At which share of Al replaced by Ga does Sc2Al2InN5 (R-3m) attain a band gap of 0.914 eV within 0.001 eV? I address this question with PBEsol in VASP. For this question I was limited to 0, 25, 50, 75 and 100 %.

I begin at 0 %, where I find 0.810 eV. I began at an extreme of the setting range and obtained a value below the target. That left settings on one side only, and I continued with 25 %, which yielded 0.857 eV. The last two runs, joined by a straight line, put the target at roughly 55 %. At 50 %, the nearest available setting, I find 0.904 eV.

I continue in the same direction to 75 %, as the previous step was too short. It gives 0.912 eV. Moving on in the same direction to 100 %, since the last step fell short, I find 0.914 eV. This matches the target of 0.914 eV within the tolerance, so I stopped the search after five runs.

All calculations described above appear in the following table, in the order they were made.

\begin{tabular}{lr}
\hline
share replaced (\%) & band gap (eV) \\
\hline
0 & 0.810 \\
25 & 0.857 \\
50 & 0.904 \\
75 & 0.912 \\
100 & 0.914 \\
\hline
\end{tabular}